The question in this section is which of 8 crystals that contain selenium has a band gap of 2.5 eV, to within 0.1 eV. The band gap was calculated one candidate at a time with r2SCAN+D3(BJ)-ATM in the unnamed code. Before these calculations, the structures were relaxed using a different method, PBEsol. The mean atomic mass was already available for all the candidates and is listed below.

| candidate | structure | mean atomic mass (u) |
|---|---|---|
| Hg6Te3SeS2 | P31m | 144.1 |
| ZnHgSeS | R3m | 94.3 |
| TaNbSe8 | P422 | 90.6 |
| Cd4Se3S | Cm | 89.8 |
| Hg4Se3S | Cm | 133.9 |
| V2AlGaSe8 | C2 | 69.2 |
| Bi2Se | P-3m1 | 165.6 |
| NaLiGa2Se4 | C222_1 | 60.7 |

Earlier results for crystals that contain selenium show that those with a higher mean atomic mass mostly have a smaller band gap, and this was used to guide the choice of candidates.

First, Hg4Se3S was calculated, and the result is 0.0 eV. The result falls short of the target, so NaLiGa2Se4 was chosen for its lower mean atomic mass (60.7 u). It gives 2.5 eV. This lies close enough to the target of 2.5 eV, so the search ended with this crystal after two runs.